Which of 10 crystals of space group R-3m has a Debye temperature of 590.94 K, to within 20.00 K? The Debye temperature is calculated for one candidate after another with PBEsol in VASP. The mean atomic mass is already known for each candidate and is listed below.

| candidate | mean atomic mass (u) |
|---|---|
| Sc2AsS | 49.22 |
| NaSbSe2 | 75.67 |
| ZnGeN2 | 41.51 |
| Si5SnN8 | 26.51 |
| NaScF4 | 23.99 |
| PbCN2 | 61.81 |
| Cs2HF | 71.46 |
| V2GaC | 45.90 |
| NaLaS2 | 56.51 |
| K4CdP2 | 47.25 |

Guiding the choice is a rule from earlier results for crystals of space group R-3m: as mean atomic mass rises, Debye temperature mostly falls.

Starting with Sc2AsS, the calculation gives 474.59 K.

The value lies below the target. A candidate with a lower mean atomic mass is needed. ZnGeN2, at 41.51 u, gives 589.96 K.

The search is complete after two runs, since this crystal meets the target.